# Ga3TeSeS (single layer): matching a target band gap by adjusting the biaxial strain in its plane

Our aim is a band gap of 1.590 eV for Ga3TeSeS (single layer), within 0.030 eV. The setting to vary is the biaxial strain in its plane, and each run is a PBE calculation in GPAW. We took structures that had already been relaxed with r2SCAN. Runs can be done at 0, +0.75, +1.5 and +3 %, but not at any setting in between or beyond.

At 0 %, the first result is 1.753 eV. Starting at one end of the range gave a value above what we want. From here the search can only go one way, so we try +1.5 %. The result is 1.456 eV. Drawing a straight line through the last two points puts the target near +0.82 %, so we run at +0.75 %, the closest setting available, and get 1.605 eV. This lies within the tolerance, and we stop here after three runs.